### Locating a target band gap among crystals that contain tellurium

Which of 9 crystals that contain tellurium has a band gap of 0.5 eV, within 0.1 eV, is determined with PBE0@PBE in GPAW, the band gap being calculated for one candidate at a time. The crystal structures had been relaxed beforehand with PBEsol. For every candidate, the mean atomic mass is already available, as listed below.

<table>
<tr><th>candidate</th><th>structure</th><th>mean atomic mass (u)</th></tr>
<tr><td>LiGaTe2</td><td>P-4m2</td><td>82.97</td></tr>
<tr><td>Zn6Te4SeS</td><td>P-4m2</td><td>84.48</td></tr>
<tr><td>Pb2TeSeO6</td><td>Pm</td><td>71.70</td></tr>
<tr><td>MgZn3Te4</td><td>Pm</td><td>91.36</td></tr>
<tr><td>Pb3Te2Se</td><td>I4/mmm</td><td>159.30</td></tr>
<tr><td>SnPb2TeSe2</td><td>I4mm</td><td>136.44</td></tr>
<tr><td>ZrTeO4</td><td>Cmmm</td><td>47.14</td></tr>
<tr><td>Li8Te3O</td><td>Pm-3m</td><td>37.86</td></tr>
<tr><td>Zn3Te2S</td><td>I-4m2</td><td>80.57</td></tr>
</table>

For crystals that contain tellurium, a higher mean atomic mass has mostly been found together with a smaller band gap. The next candidate is chosen on this basis.

1. The search starts with Li8Te3O, giving 2.9 eV.
2. The value lies above the target. The next candidate, SnPb2TeSe2, has a higher mean atomic mass (136.44 u) and yields 0.6 eV.

The target is met by this crystal, so no further candidates are examined.